We are looking among 12 crystals that contain zirconium for one with a minimum direct gap of 4.1 eV, give or take 0.1 eV. Candidates are calculated one by one with optB88-vdW in SIESTA 5.4.2.

Here is the volume per atom of each candidate, taken from earlier calculations:

| candidate | volume per atom (Å³) |
|---|---|
| ZrS2 (CdI2 type) | 22.591 |
| Ba2ZrTiO6 (P4/mmm) | 14.020 |
| ZrHfCl8 (P2) | 26.822 |
| Sr2ZrSnO6 (I4/m) | 14.007 |
| ZrSeS (P2/m) | 24.166 |
| BaSrZr2O6 (Fm-3m) | 14.794 |
| Mg2ZrGeN4 (Cm) | 15.738 |
| ZrHfGe2O6 (Pmm2) | 14.132 |
| ZrHfO4 (I-4m2) | 14.403 |
| Ba2ZrTiO6 (P4mm) | 14.177 |
| ZrTiPb2S6 (Amm2) | 24.844 |
| ZrHfO4 (P-4m2) | 11.394 |

Earlier work on crystals that contain zirconium gives a useful rule of thumb: larger volume per atom, mostly smaller minimum direct gap. That is what steers the next pick.

For the first candidate, BaSrZr2O6, the minimum direct gap is 3.2 eV.

The result is below target, so a smaller volume per atom is called for. ZrHfO4 (P-4m2) has 11.394 Å³ and comes out at 4.2 eV.

This is the crystal we were looking for, so the search stops after two runs.